# Which strain along [11-20] under uniaxial stress gives Si2GeSn (P3m1) the wanted uniaxial stress

The question is at which strain along [11-20] under uniaxial stress the uniaxial stress of Si2GeSn (P3m1) reaches 0.951 GPa, within 0.200 GPa. I answered it with PBEsol calculations in VASP. The setup allows runs at -1.6, -0.8, +0.8 and +1.6 % and at no other settings.

The first setting is -1.6 %. The result is -1.756 GPa. The value so far is too low. Since more stretching needs more tensile stress, the next run was -0.8 %, which gave -0.860 GPa.

A linear estimate through the last two runs gives about +0.82 %. +0.8 % is the nearest setting there, with 0.841 GPa. This lies within the tolerance of the target, which ends the search.